Choice of the biaxial strain in its plane for a prescribed mean nearest-neighbour distance of C (single layer)

We determine the biaxial strain in its plane at which the mean nearest-neighbour distance of C (single layer) reaches 1.3997 Å within 0.0040 Å, using PBE calculations in SIESTA. Calculations are available only at the following settings: -3, -1.5, 0, +1.5 and +3 %.

An initial run at 0 % gives 1.4412 Å. The current value is too high. Since stretching a crystal usually moves its atoms apart, the next run uses -3 % and gives 1.3979 Å.

As this is within tolerance of the target value, no further runs are needed. Interpolation between runs gives exactly 1.3997 Å at about -2.88 %.